Calculations with PBEsol in GPAW 26.7.0 are made for one candidate after another, to find which of 9 sheets that contain gallium has a band gap of 2.676 eV within 0.060 eV. Earlier calculations give the mean nearest-neighbour distance of each candidate, listed below.

| candidate | mean nearest-neighbour distance (Å) |
|---|---|
| Ga6TeSe5 | 2.47 |
| GaIn2Bi3Te3Se6 | 2.81 |
| AlGaTeSe | 2.51 |
| NaGaSe2 | 2.66 |
| Al5GaSe6 | 2.45 |
| GaIn2As3Te3Se6 | 2.68 |
| GaIn2Sb3Te3Se6 | 2.77 |
| Li3AlGa2S6 | 2.34 |
| Al3Ga5Te4Se2S2 | 2.46 |

Among sheets that contain gallium, a larger mean nearest-neighbour distance has in earlier results mostly gone with a smaller band gap. The search makes use of this.

1. The first candidate is GaIn2Sb3Te3Se6, whose band gap comes out as 0.428 eV.
2. The value lies below the target. The next candidate has a smaller mean nearest-neighbour distance: Li3AlGa2S6, at 2.34 Å, which gives 2.642 eV.

The crystal therefore meets the requirement, and the search stops after two runs.